Picking a candidate from crystals of space group Pm-3m with a given minimum optical phonon frequency

The question is which of 8 crystals of space group Pm-3m has a minimum optical phonon frequency of 68.9 cm⁻¹, within 6.0 cm⁻¹. The minimum optical phonon frequency is calculated with revPBE in SIESTA 5.4.2, one candidate at a time.

For each candidate, the mean nearest-neighbour distance is known from earlier work. The table lists them.

```
candidate  mean nearest-neighbour distance (Å)
Mg4N                                     2.420
Ti3AlC                                   2.276
Mn3AlC                                   2.075
Ca3SnO                                   2.646
Sc3AlC                                   2.457
Ca3PbO                                   2.662
Ta3AlC                                   2.329
Ca3SiO                                   2.577
```

A rule of thumb from earlier work on crystals of space group Pm-3m: where the mean nearest-neighbour distance is larger, the minimum optical phonon frequency is mostly lower. This guides the choice here.

First up is Mg4N, with a minimum optical phonon frequency of 214.2 cm⁻¹.

We are above the target, so I chose Ca3PbO, which has a larger mean nearest-neighbour distance (2.662 Å). The calculation gives 67.2 cm⁻¹.

So this crystal is the one, found after two runs.